For Na2Sb4O11 (R-3c), I want to know at which biaxial strain in the (10-10) plane the band gap equals 1.043 eV to within 0.020 eV. I run Quantum ESPRESSO with PBEsol at a series of settings to find out. Runs are possible only at -1, 0, +1 and +2 %, so the answer has to come from these settings.

At 0 % I get 0.911 eV. This is too low. One run does not tell me which direction to go, so I made a second run at +1 %, which gives 0.786 eV.

Drawing a straight line through the last two results, I estimate the target at roughly -1.1 %. I ran the closest available setting, -1 %, and got 1.030 eV. Since this is within the tolerance, no further runs were needed.

For reference, here are the runs from this report in the order in which I carried them out.

| strain (%) | band gap (eV) |
|---|---|
| 0 | 0.911 |
| 1 | 0.786 |
| -1 | 1.030 |